The density of W3Mo2 (C2/m) as a function of the biaxial strain in the (001) plane

This part of the report searches for the biaxial strain in the (001) plane that gives W3Mo2 (C2/m) a density of 16.05 g/cm³, within 0.03 g/cm³, based on calculations with PBEsol in GPAW. Only the settings -1.6, -0.8, 0, +0.8 and +1.6 % were available for the runs.

I started with a run at 0 %, which gives 15.89 g/cm³.

Physics gives a clear hint here: stretching a crystal usually lowers its density. With the value too low, the next setting to try was -0.8 %, and it produced 16.05 g/cm³. That is within the tolerance, so this run concluded the search.